**Adjusting the biaxial strain in the (100) plane to reach a target density of states near the Fermi level in Ti2PdPtSi4 (Pm)**

At which biaxial strain in the (100) plane does the density of states near the Fermi level of Ti2PdPtSi4 (Pm) reach 0.414 states/eV per atom, within 0.007 states/eV per atom? To answer this I ran calculations with revPBE in FLEUR. The calculations used crystal structures that had previously been relaxed with PBE. Only the settings -3.6, -2.4, -1.2 and 0 % can be run, and no values in between.

The first run, at 0 %, gave 0.357 states/eV per atom. -1.2 % was tried next, because the first run, made at the end of the range of settings, gave a value that was too low and left candidates on one side only. It gave 0.411 states/eV per atom. With this result the target is met within the tolerance, after two runs.